Our target is an ionisation energy of 8.22 eV, within 0.10 eV, among 10 films with (110) faces that contain fluorine. Candidates are calculated one at a time with PBE in GPAW.

Each candidate's mean nearest-neighbour distance is already available from earlier calculations, and we list these values here.

| candidate | crystal structure | film | mean nearest-neighbour distance (Å) |
|---|---|---|---|
| Cs2GeF6(110) | Fm-3m | 13.0 Å | 2.130 |
| Na2ClF(110) | P4/mmm | 8.0 Å | 2.474 |
| Cs2ScInF6(110) | Fm-3m | 10.0 Å | 2.287 |
| KNaGeF6(110) | F-43m | 8.8 Å | 1.976 |
| PtF4(110) | Fdd2 | 6.8 Å | 1.919 |
| K2SiBrF5(110) | – | 12 Å, Br at the surface | 2.048 |
| CsRbClF(110) | P4mm | 6.3 Å | 2.825 |
| ZnF2(110) | rutile | 13.6 Å | 2.019 |
| Pb2ClOF(110) | Cmme | 5.3 Å | 2.324 |
| K2SiF6(110) | – | 12 Å, F at the surface | 1.971 |

Earlier results for films with (110) faces that contain fluorine show that those with a larger mean nearest-neighbour distance mostly have a lower ionisation energy, and we use this to guide the choice among them.

For KNaGeF6(110), the first candidate, we obtain 8.35 eV.

Since the value is too high, the next candidate should have a larger mean nearest-neighbour distance. We chose ZnF2(110), with 2.019 Å, and found 8.29 eV.

This is within the tolerance of the target value, so this crystal is the one we were looking for, found after two runs.